I wanted one of 15 crystals of space group P-3m1 with an elastic constant C12 of 42.87 GPa, within 5.00 GPa. The candidates were calculated one by one with PET-OMat-S in UPET. These are the volume per atom values from earlier calculations, one per candidate:

```
candidate    volume per atom (Å³)
Ba3Mn4PbO12                13.206
Fe3Pd                      11.975
ZrHf2WN4                   11.756
Sc5RuN6                    11.153
TiMoN2                      9.917
ZrWN2                      11.181
MnMoP2                     13.559
BaSrSi4                    24.655
Au5Pd3Sn8                  22.554
TiAl2Pd3                   15.055
BaSrIn4P4                  27.803
LaLuAl2O6                  12.530
CoRu2Si6                   14.458
Ta2MoC3                    10.963
AlCo2Ge2                   13.688
```

The earlier results for crystals of space group P-3m1 point to a trend: a larger volume per atom mostly goes along with a lower elastic constant C12. That's what guides the choice here.

The first calculation is for Ba3Mn4PbO12. It gives 70.67 GPa.

That's too high, so next is a crystal with a larger volume per atom: TiAl2Pd3, at 15.055 Å³. It gives 125.85 GPa.

TiAl2Pd3 went in the opposite direction to what the volume per atom suggested, so the volume per atom is only a rough guide. Since the result is above the target, I picked a crystal with a larger volume per atom, BaSrSi4 with 24.655 Å³, and got 44.04 GPa.

It's within the tolerance, so this is the one. Total: three runs.